The question here is at which biaxial strain in the (0001) plane the mean nearest-neighbour distance of AlGa3O6 (R3) reaches 1.96 Å, within 0.01 Å. I answered it with GFN1-xTB calculations in tblite. I could run the calculations only at the following settings: -3, -1.5, 0, +1.5 and +3 %.

I began at 0 %, which gave 1.93 Å. It is known that stretching a crystal usually moves its atoms apart. Because the current value was too low, this pointed to +3 % as the next setting, and the run there gave 1.96 Å. With this value inside the tolerance, I ended the search, having made two runs.